Find the biaxial strain in the (001) plane that brings the in-plane stress of Ga2PN (P4/mmm) to 2.543 GPa within 0.600 GPa. Calculations use LAK in VASP 6.6.1. We may carry out runs at -2.4, -1.2, +1.2 and +2.4 % and at no intermediate or additional settings.

At -1.2 % the result is -3.675 GPa. At present the value is too low. It is known that more stretching needs more tensile stress, so the search moves to +2.4 %. This gives 4.745 GPa.

A straight line through the two latest results meets the target near +1.5 %, so the next run is at +1.2 %: 2.900 GPa. This falls within the tolerance, which ends the search.